**Finding a crystal with a given Young's modulus among crystals that contain zirconium**

A crystal with a Young's modulus of 133.73 GPa, within 10.00 GPa, was sought among 10 crystals that contain zirconium. The Young's modulus was calculated for one candidate after another with PET-OMat-S in UPET.

Earlier calculations have already provided the mean nearest-neighbour distance of every candidate. These values are listed here:

| candidate | structure | mean nearest-neighbour distance (Å) |
|---|---|---|
| ZrHf4C5 | I4/mmm | 2.3194 |
| ZrNb4CrN6 | P3m1 | 2.1771 |
| ZrMn2SnO6 | R3 | 2.0821 |
| ZrHfGa6 | I4mm | 2.8125 |
| ZrSiGe2 | P3m1 | 2.4852 |
| Zr8C3N5 | C2/m | 2.3083 |
| ZrHf2BCN | Pm | 2.3190 |
| ZrHfNbCN2 | Pmmn | 2.2399 |
| ZrNi2PdSi4 | Pm | 2.3825 |
| ZrCd2 | cubic Laves | 3.0070 |

Among crystals that contain zirconium, earlier results indicate that the Young's modulus is mostly lower where the mean nearest-neighbour distance is larger. This served as a guide in the search.

First, ZrMn2SnO6 was calculated, with a result of 184.88 GPa.

To bring the result down, ZrHfNbCN2 was taken next, as its mean nearest-neighbour distance of 2.2399 Å is larger. It gave 369.75 GPa.

Against the rule of thumb, ZrHfNbCN2 took the result further from the target. Evidently the mean nearest-neighbour distance is not the only thing that matters, and the search went on. To bring the result down, ZrHfGa6 was taken next, as its mean nearest-neighbour distance of 2.8125 Å is larger. It gave 129.95 GPa.

This agrees with the target of 133.73 GPa within the tolerance, and the search was concluded with this crystal. In total, three runs were made.